# Which share of Cu replaced by Ag gives AlNiCu3 (Cm) the wanted volume per atom

For AlNiCu3 (Cm), the share of Cu replaced by Ag is varied until the volume per atom comes within 0.1 Å³ of 13.5 Å³. All runs use WC in SIESTA 5.4.2. Runs are available only at 0, 33.3, 50, 83.3 and 100 %.

The search starts at 100 %. The result there is 15.4 Å³. The search began at the end of the range. That first value was too high. So the remaining settings all lie on one side. Next comes 83.3 %, which gives 15.0 Å³. A linear estimate from the last two runs puts the target near 21 %. The run is made at 33.3 %, the closest available setting. The result is 13.1 Å³. A straight line through the last two runs reaches the target at about 44 %. The nearest available setting is 50 %. It gives 13.7 Å³. 33.3 % and 50 % are neighbouring settings. The target of 13.5 Å³ lies between their results. Neither result is within the tolerance. The closer one is 50 %, with 13.7 Å³. A straight line between the two results reaches 13.5 Å³ at about 44 %.